## Which strain along [100] under uniaxial stress gives SnPSe3 (P2_1/c) the wanted volume per atom

I looked for the strain along [100] under uniaxial stress that gives SnPSe3 (P2_1/c) a volume per atom of 26.468 Å³, allowing 0.020 Å³ either way. The calculations use PET-MAD-S 1.6 in UPET. The available runs cover -3, -2, -1 and 0 % and nothing in between.

At 0 % the result is 26.722 Å³.

At this point the value was too high, and it is known that stretching a crystal usually gives it more volume. Following that, I tried −1 %, which gave 26.600 Å³.

A straight line through the last two runs reaches the target at about −2.1 %. The nearest setting available is −2 %, which gives 26.478 Å³.

That is within the tolerance, so I ended the search here after three runs.